The question here is what biaxial strain in the (10-10) plane brings the mean nearest-neighbour distance of Ti2C (R-3m) to 2.1161 Å, to within 0.0009 Å. Calculations with GFN1-xTB in tblite 0.8.0 answer it. For this check, the available settings are -1.5, -1, -0.5 and 0 %, so the answer has to come from one of those.

The first calculation, at -0.5 %, gives 2.1222 Å.

The value so far is too high. Since stretching a crystal usually moves its atoms apart, the next run goes to -1 %, which gives 2.1162 Å.

That meets the target of 2.1161 Å within the tolerance. The search is finished.